**Selecting among crystals of space group Fmm2 by product of resistivity and mean free path**

This search covered 11 crystals of space group Fmm2 and sought a product of resistivity and mean free path of 10.461 ×10⁻¹⁶ Ω m², within 0.200 ×10⁻¹⁶ Ω m². Each candidate was calculated individually with r2SCAN using the unnamed code. Prior calculations supplied the volume per atom for the candidates, which is tabulated as follows.

```
candidate	volume per atom (Å³)
ZrHfTa2Si2	17.23
TiTa3Si2	15.83
HfTa3Si2	16.53
Zr3MoSi2	17.84
ZrTa2NbSi2	16.79
Zr3WSi2	17.75
Ta3WSi2	15.60
Ru	13.65
ZrTa2MoSi2	16.35
V3WSi2	13.45
Ta3MoSi2	15.63
```

Earlier results for crystals of space group Fmm2 showed that those with a larger volume per atom mostly had a larger product of resistivity and mean free path. This trend guided the choice of candidates.

The search started with ZrHfTa2Si2 and obtained 14.577 ×10⁻¹⁶ Ω m². This result was too high, so a crystal with a smaller volume per atom was taken next: Ta3WSi2, with 15.60 Å³, gave 13.164 ×10⁻¹⁶ Ω m². The value lay above the target, and the search moved to a smaller volume per atom. The candidate Ru, with a volume per atom of 13.65 Å³, gave 5.595 ×10⁻¹⁶ Ω m². The search terminated after three runs without identifying the wanted crystal. Its volume per atom was constrained by the results and the guiding rule to lie between 13.65 Å³ and 15.60 Å³, yet the untried candidates all lay outside this range. The result closest to it was 13.164 ×10⁻¹⁶ Ω m², obtained for Ta3WSi2.